Here the search runs over 15 crystals that contain tellurium: the aim is an effective hole mass of 0.434 mₑ, within 0.010 mₑ, and each candidate is calculated on its own with PBEsol in GPAW.

Here are the candidates alongside their minimum direct gap, as found in earlier calculations.

```
candidate      structure  minimum direct gap (eV)
Zn2Pb2Te2SeS        P3m1                     1.25
NaScTe2           I4/mcm                     0.78
MgZnTeSe            Pmm2                     1.22
Cd6TeSeS4             R3                     0.69
Zn4Te2SeS           Amm2                     0.61
Ge6Te5S               P1                     0.56
Sr2Li2TeC         Pmn2_1                     0.59
NaInTeS       I2_12_12_1                     1.55
AlCuTeS       I2_12_12_1                     0.71
In2CdTe4             I-4                     0.80
MgCd2Te2S          I-4m2                     1.09
Ga2TeSe2              P1                     1.06
TaAu3Te2Se2         Cmm2                     1.13
Mg4Te3Se           I-42m                     2.20
Ba2SrTeO6            R-3                     3.65
```

Earlier results for crystals that contain tellurium show that those with a larger minimum direct gap mostly have a larger effective hole mass as well, which helps to guide the choice.

First up is Cd6TeSeS4: its effective hole mass comes out at 0.247 mₑ.

The last result is too low. Going to a larger minimum direct gap means In2CdTe4, with 0.80 eV, and its result is 0.166 mₑ.

Contrary to the rule of thumb, In2CdTe4 takes us further from the target, a reminder that the minimum direct gap is not the whole story. We carry on. Since the value is below the target, a crystal with a larger minimum direct gap comes next. Ga2TeSe2, whose minimum direct gap is 1.06 eV, yields 0.264 mₑ.

A linear estimate from the two latest results places the target at about 1.51 eV in minimum direct gap. NaInTeS, at 1.55 eV, is the closest remaining candidate, giving 0.444 mₑ.

This crystal is the one the search set out to find.